This section looks for the strain along [111] under uniaxial stress that gives AlN (zinc blende) a band gap of 3.91 eV, allowing a tolerance of 0.01 eV. The calculations were carried out with SCAN in GPAW. Before these calculations, the structures were relaxed using a different method, PBEsol. In practice, runs were possible at the following settings and no others: 0, +0.8, +1.6 and +2.4 %.

The search began with a run at 0 %, giving 3.94 eV.

The first run used the setting at one end of the available range, and the value it gave was too high. This meant that only the settings on one side of it were left to try, so the next run used +0.8 %, which gave 3.91 eV.

As this falls within the tolerance, no further runs were needed.